### A target formation energy among crystals that contain strontium

Which of 15 crystals that contain strontium reaches a formation energy of −2.7088 eV/atom, within 0.1000 eV/atom? To answer this, the formation energy is computed with PBE in GPAW for one candidate at a time.

As a starting point, the workflow draws on earlier calculations of the volume per atom, listed here for every candidate.

```
candidate	volume per atom (Å³)
SrSnS3 (P6_3/mmc)	25.5
BaSrCl4 (P4/mmm)	31.3
Sr2LaIn (Heusler)	38.2
Sr2ZrNbO6 (C2/m)	13.7
RbSrLaWO6 (F-43m)	16.1
SrZrTiPbO6 (I-4)	13.3
Rb2SrPbBr6 (P2_1/c)	40.0
Ba3SrTa2O9 (P-3m1)	16.0
BaSrF4 (R-3m)	18.7
SrAgSeCl (P4/nmm)	24.9
SrMg3 (P6_3/mmc)	30.0
BaSrAl8 (C2/m)	23.1
Sr2CuTeO2 (P4/mmm)	20.1
KSr2AsCl2 (P-6m2)	32.6
Sr2TiSnO6 (P4mm)	13.1
```

In earlier results for crystals that contain strontium, crystals whose volume per atom is larger mostly have a formation energy that is higher, which serves as a guide for the selection. Beginning with SrSnS3, the workflow obtains a formation energy of −0.8972 eV/atom. With the last result too high, Sr2TiSnO6 is chosen next for its smaller volume per atom of 13.1 Å³. Its calculation gives −2.6444 eV/atom. Since the result lies within the tolerance around the target of −2.7088 eV/atom, this crystal is the one sought, and the search is complete.